## Search for the strain along [1-100] under uniaxial stress that gives BaZrS2 (R-3m) the wanted volume per atom

Using CP2K with PBE, a series of runs for BaZrS2 (R-3m) was made to locate the strain along [1-100] under uniaxial stress that gives a volume per atom of 23.924 Å³ to within 0.009 Å³. At 0, +0.75, +1.5 and +2.25 %, and at no other setting, runs could be performed.

A value of 23.805 Å³ is obtained in the first run, at 0 %. So far the result is too low, and stretching a crystal usually gives it more volume. The search therefore moves to +0.75 %, where the value is 23.864 Å³. Joining the last two runs by a straight line gives an estimate of about +1.51 %, and the closest setting that can be used, +1.5 %, gives 23.924 Å³. This lies within the tolerance, so the search ends here.

Below, the complete set of runs described in this section is given in the sequence in which they were made.

```
strain (%),volume per atom (Å³)
0,23.805
0.75,23.864
1.5,23.924
```